Question: at which thickness of a hydrogen-capped film with (10-10) faces does the band gap of SiC (wurtzite) come to 4.75 eV, within 0.06 eV? I answer it with GLLB-SC calculations in GPAW 26.7.0. I relaxed all crystal structures with LDA before these calculations. My choice is limited to 5.3, 8, 10.6 and 13.3 Å.

Starting point 10.6 Å. Result: 4.41 eV. Too low, direction unknown. I try 5.3 Å and get 5.36 eV. Bracketed by 5.3 Å and 10.6 Å. I try 8 Å, which lies between, and get 4.73 eV. Done. 8 Å gives 4.73 eV, close enough to 4.75 eV.